Goal: the pressure at which the change in volume per atom of CuSbF4 (Cmmm) reaches -5.490 %, within 0.300 %. Calculations with PET-MAD-S 1.6 in UPET 0.3.1 answer this. At present, runs can be done only at 2, 4, 6 and 8 GPa.

Starting at 6 GPa gives -7.771 %.

This falls short of the target. To learn the direction, we run at 8 GPa and get -9.716 %.

A straight line through the last two results meets the target at about 3.7 GPa, so we run at the nearest available setting, 4 GPa, and get -5.540 %.

The target, -5.490 %, is met within tolerance. Search complete.